Calculations with PET-MAD-S 1.6 in UPET 0.3.1 are used to find the biaxial strain in the (11-20) plane at which the strain normal to the plane of NiAuPdSn (P3m1) is 1.6 %, within 0.3 %. The available runs are restricted to -2.4, -1.2, +1.2 and +2.4 %, and no intermediate settings can be computed.

The search begins at +2.4 %, where the value is −3.6 %. The current value is too low. It is known that a crystal that is stretched in a plane usually gets thinner across it. The search therefore moves to −1.2 %, which yields 1.7 %.

With this result inside the tolerance, the search ends. Interpolation between the runs places the setting for exactly 1.6 % at about −1.13 %.